The candidates are 12 crystals of space group Pnma. The goal is a volume per atom of 13.375 Å³, within 1.000 Å³. Each candidate is calculated separately with r2SCAN in VASP.

For all candidates, the mean atomic mass is known in advance. It is listed in the following table.

| candidate | mean atomic mass (u) |
|---|---|
| BaBr2 | 99.05 |
| GaRu | 85.40 |
| K2SnO3 | 40.82 |
| LiTaO3 | 47.18 |
| LuYO3 | 62.37 |
| Cs2O | 93.94 |
| VSi | 39.51 |
| YAlO3 | 32.78 |
| ZnBiS | 102.14 |
| BiSeI | 138.28 |
| LaAsTe | 113.81 |
| Pt2Ge3 | 121.61 |

Among crystals of space group Pnma, a higher mean atomic mass mostly goes with a larger volume per atom. The search uses this to choose the next candidate.

The first candidate is BaBr2. Its volume per atom comes out as 34.501 Å³. The result lies above the target. The search moves to a lower mean atomic mass. The next candidate is YAlO3, with 32.78 u. It yields 10.167 Å³. A straight line through the last two results puts the target at a mean atomic mass of about 41.52 u. Among the remaining candidates, K2SnO3 comes nearest, at 40.82 u. It gives 17.482 Å³. A linear estimate from the last two results points to a mean atomic mass of about 36.31 u. The closest remaining candidate is VSi, with 39.51 u. Its result is 12.982 Å³. Its result matches the target of 13.375 Å³ within the tolerance. This crystal is the one sought.